The pressure required for a chosen density in Sc (hcp)

At which pressure does the density of Sc (hcp) come to 3.20 g/cm³, to within 0.02 g/cm³? We answer this question with PBE calculations in SIESTA 5.4.2. The search is restricted to the settings at which runs can be performed, namely 0, 1.5, 3 and 6 GPa.

At 1.5 GPa, the initial run gives 3.13 g/cm³. We know from physics that pressure raises the density. With the present value too low, the appropriate next setting is 3 GPa, and the calculation there gives 3.21 g/cm³. The result is within the tolerance, so the target of 3.20 g/cm³ is met and no further runs are needed. An interpolation between the runs places the exact value 3.20 g/cm³ at roughly 2.81 GPa.